## Which share of Ta replaced by Ti gives Ta3Si4Ge2 (C222) the wanted volume per atom

We search for the share of Ta replaced by Ti that brings the volume per atom of Ta3Si4Ge2 (C222) to 15.534 Å³, with a tolerance of 0.020 Å³. Each run uses optB88-vdW in SIESTA. Only the settings 0, 33.3, 66.7 and 100 % are available for runs.

The first run, at 66.7 %, gives 15.263 Å³. Too low, but a single point does not tell the direction. The second run, at 100 %, gives 15.168 Å³. The result moved away from the target, so we switch to 0 % on the other side and get 15.547 Å³. This meets the target of 15.534 Å³ within the tolerance, and the search stops.